**Screening crystals of space group P-3m1 for a given Debye temperature**

This search runs through 11 crystals of space group P-3m1 one at a time, calculating the Debye temperature with MACE-MPA-0 in MACE, until one gives 547.3 K within 20.0 K. Known beforehand for all candidates is the mean atomic mass, given here:

```json
[
  {"candidate": "Sc2AlN3", "mean atomic mass (u)": 26.5},
  {"candidate": "Ta3Nb3C2S4", "mean atomic mass (u)": 81.2},
  {"candidate": "Sc2InN3", "mean atomic mass (u)": 41.1},
  {"candidate": "Sc2GaN3", "mean atomic mass (u)": 33.6},
  {"candidate": "TaNb2C3", "mean atomic mass (u)": 67.1},
  {"candidate": "YGa2InO6", "mean atomic mass (u)": 43.9},
  {"candidate": "Li2SnN2", "mean atomic mass (u)": 32.1},
  {"candidate": "Ni2RuSi6", "mean atomic mass (u)": 43.0},
  {"candidate": "LuYAl2O6", "mean atomic mass (u)": 41.4},
  {"candidate": "TiNb2N3", "mean atomic mass (u)": 45.9},
  {"candidate": "Pb6Te5Se", "mean atomic mass (u)": 163.3}
]
```

The search is guided by earlier results for crystals of space group P-3m1, in which a higher mean atomic mass mostly came with a lower Debye temperature.

1. The first candidate is YGa2InO6. Its Debye temperature comes out as 493.7 K.
2. The value is too low. The candidate Sc2GaN3 has a lower mean atomic mass, 33.6 u, and its result is 706.1 K.
3. By a linear estimate, the target corresponds to a mean atomic mass of about 41.3 u. Among the remaining crystals, LuYAl2O6 at 41.4 u is closest. It gives 555.9 K.

LuYAl2O6 meets the target of 547.3 K with 555.9 K, after three runs.